Using LDA in VASP 6.6.1, we look for the biaxial strain in the (010) plane at which ScAlIn2O6 (Cm) reaches a minimum direct gap of 2.38 eV, allowing a deviation of 0.01 eV. We cannot choose the setting freely, because runs are possible only at -2, -1, 0, +1 and +2 %.

We start at −1 % and obtain 2.63 eV. Too high, then. To learn which way to go, a second run is made at +1 %, and it gives 2.48 eV. The linear estimate from the last two runs is about +2.3 %. The nearest available setting is +2 %, and there the value is 2.39 eV. Since this lies within the tolerance, no further runs are needed. In total the search took three runs.

The runs described above are listed in the next table in the order in which they were made.

```
strain (%),minimum direct gap (eV)
-1,2.63
1,2.48
2,2.39
```